For InP (zinc blende), the goal is a lattice parameter a of 5.85 Å within 0.01 Å, and r2SCAN calculations in GPAW 26.7.0 are used to find the pressure that achieves it. Runs were possible at 0, 2, 4 and 6 GPa and at no other settings, which limits the question to these points.

Starting at 6 GPa, the calculation returns 5.76 Å.
The value so far was too low. Because pressure usually shortens the lattice parameters, the next run used 4 GPa, which gave 5.80 Å.
The straight line through the two latest points crosses the target at about 1.5 GPa, and the nearest available setting, 2 GPa, yields 5.85 Å.
The value is therefore acceptable, and the search concludes after three runs in total.